This search looks for the pressure giving HfGeO4 (I4_1/a) a volume per atom of 10.53 Å³, with a tolerance of 0.04 Å³. Each run is an LAK calculation in VASP 6.6.1. Worth bearing in mind that runs are limited to 0, 5, 10 and 20 GPa.

At 20 GPa the calculation returns 9.81 Å³. 10 GPa was chosen next because pressure lowers the volume per atom and the last value was too low. It comes out at 10.15 Å³.

Drawing a straight line through the last two points puts the target near -1.2 GPa. We run the nearest available setting, 0 GPa, and get 10.56 Å³. That is within the tolerance of the target, so the search stops here after three runs.